Finding the biaxial strain in the (001) plane that gives LaAlO3 (cubic perovskite) a desired maximum zone-centre phonon frequency without LO shift

At which biaxial strain in the (001) plane does the maximum zone-centre phonon frequency without LO shift of LaAlO3 (cubic perovskite) come to 665.1 cm⁻¹, within a tolerance of 3.0 cm⁻¹? To answer this, a series of MACE-MPA-0+D3(BJ) calculations was run in MACE. Calculations are available only at 0, +0.75, +1.5 and +2.25 %, so the answer can be given only in terms of these settings.

Starting at 0 %, the first run returns 648.3 cm⁻¹. With the first run at one end of the range producing a value that was too low, only settings lying on one side were left to examine. Of these, +1.5 % came next, and the result was 680.7 cm⁻¹. The last two runs, joined by a straight line, suggest that the target lies at about +0.78 %. The next run therefore uses +0.75 %, the nearest setting available, and gives 663.9 cm⁻¹. Since this agrees with the target of 665.1 cm⁻¹ within the tolerance, no further runs are needed.